We determine the share of Ge replaced by Si for which the band gap of GePbCl6 (P312) comes to 2.019 eV, within 0.030 eV, by a sequence of calculations with PBE+D3(BJ) in GPAW 26.7.0. At settings other than 0, 33.3, 66.7 and 100 %, no runs could be done.

At 66.7 %, the first calculation yields 2.174 eV. The value lies above the target. To establish the direction of change, a further run is made at 33.3 %, which yields 2.087 eV. Drawing a straight line through the two most recent results gives an estimate of about 7 %. At the nearest available setting, 0 %, the value is 2.015 eV. The deviation from the target is now within the tolerance, and the search is concluded.